## Pressure as a handle on the volume per atom of Sb (R-3m)

So, for Sb (R-3m), we're looking for the pressure where the volume per atom comes out at 28.3 Å³, within 0.1 Å³. Each run is a revTPSS calculation in VASP 6.6.1. Our options for the calculation are 0, 1.5, 3 and 4.5 GPa. Any answer has to be one of these.

Our first run is at 0 GPa, and it returns 30.2 Å³.

So far the result is too high. We know that pressure lowers the volume per atom. That points us to 1.5 GPa, which comes out at 29.1 Å³.

Put a straight line through the last two results and it crosses the target around 2.6 GPa. The closest setting on offer is 3 GPa, which gives 28.3 Å³.

So we are within the tolerance of the target and can stop here.